This search looks for the strain along [0001] under uniaxial stress that gives GaInP2 (P3m1) a uniaxial stress of −0.758 GPa, within 0.100 GPa. All runs use PBEsol in VASP. The choice is limited to -1, -0.5, +0.5 and +1 %. Runs at other settings are not possible.

The first run is at +1 %. It gives 1.429 GPa. The result is too high. From physics, more stretching needs more tensile stress. That points to −0.5 % as the next setting. −0.5 % gives −0.722 GPa. This lies within the tolerance. The search ends.